At which strain along [110] under uniaxial stress does the uniaxial stress of ZrMo2 (cubic Laves) come to -3.1 GPa, within 0.3 GPa? I used r2SCAN calculations in VASP to find out. Calculations are possible at -1.6, -0.8, +0.8 and +1.6 % only, and at no other setting.

I started at -0.8 %, which gives -1.4 GPa.
The current value is too high. From physics, more stretching needs more tensile stress. The next setting is therefore -1.6 %, and there the value is -2.9 GPa.
I accepted this value, since it lies within the tolerance, and made no further runs.